Maximum zone-centre phonon frequency without LO shift across crystals that contain titanium and choice of a crystal with the wanted value

Among 12 crystals that contain titanium, one with a maximum zone-centre phonon frequency without LO shift of 322.05 cm⁻¹ to within 20.00 cm⁻¹ was sought. Candidates were calculated one at a time with SevenNet-l3i5 in SevenNet.

Listed below is the volume per atom for each candidate, as known from earlier calculations.

\begin{tabular}{lr}
\hline
candidate & volume per atom (Å³) \\
\hline
TiN (rock salt) & 9.60 \\
Ti2Al3N3O4 (I-4m2) & 11.09 \\
TiSi2 (fluorite) & 17.58 \\
Ti4P2C (P-62m) & 13.69 \\
TiTaAl5Co (P4/mmm) & 15.20 \\
LiLaTi4Pb2O12 (I4/mmm) & 12.16 \\
TiVSiC (R3m) & 12.16 \\
TiWO5 (Amm2) & 13.42 \\
TiAl3Ni3W (R3m) & 13.44 \\
TiTa2Nb5C4 (P3m1) & 14.13 \\
HfTiC2 (P3m1) & 13.69 \\
TiMo (Cmmm) & 16.10 \\
\hline
\end{tabular}

Earlier results for crystals that contain titanium show that those with a larger volume per atom mostly have a lower maximum zone-centre phonon frequency without LO shift. This trend guided the choice of candidates. Calculation starts with TiTa2Nb5C4, which gives 645.10 cm⁻¹. Too high. A crystal with a larger volume per atom is chosen, TiSi2 (17.58 Å³), and gives 314.43 cm⁻¹. The search thus ends with this crystal, which meets the target within the tolerance.